Using Quantum ESPRESSO and PBEsol, the band gap of 16 crystals that contain fluorine is calculated one candidate at a time until a value of 1.34 eV within 0.30 eV is found. Structural relaxation had been carried out separately, with PBE, prior to these calculations.

The mean atomic mass is already known for each candidate and is listed below.

| candidate | mean atomic mass (u) |
|---|---|
| Sr2FeO3F (P4/nmm) | 43 |
| BiF3 (Pnma) | 66 |
| SrAgOF (P4/nmm) | 58 |
| Rb2GeF6 (Fm-3m) | 40 |
| NaF (rock salt) | 21 |
| MgF2 (rutile) | 21 |
| Li2AuF3 (I4/mmm) | 45 |
| MgZrF6 (Fm-3m) | 29 |
| NaTiTlF6 (F-43m) | 43 |
| Ti2Ni2As3F3 (R3) | 49 |
| CaMgF4 (Pmn2_1) | 23 |
| Na4PdPtF12 (R-3m) | 35 |
| MgZnIn4N4F4 (F-43m) | 49 |
| LaOF (half-Heusler) | 58 |
| BeF2 (P6_222) | 16 |
| BaCuF3 (cubic perovskite) | 52 |

Among crystals that contain fluorine, a higher mean atomic mass has mostly gone with a smaller band gap in earlier results. The choice of candidate is guided by this.

1. The search starts with BeF2, which gives 8.07 eV.
2. A higher mean atomic mass is sought because the last value is too high. The candidate MgZnIn4N4F4 (49 u) is taken and gives 0.00 eV.
3. A lower mean atomic mass is sought because the last value is too low. The candidate Sr2FeO3F (43 u) is taken and gives 0.00 eV.
4. As the last value lies below the target, Na4PdPtF12, with a lower mean atomic mass of 35 u, follows. It yields 1.53 eV.

This crystal is therefore the one sought, and the search ends after four runs.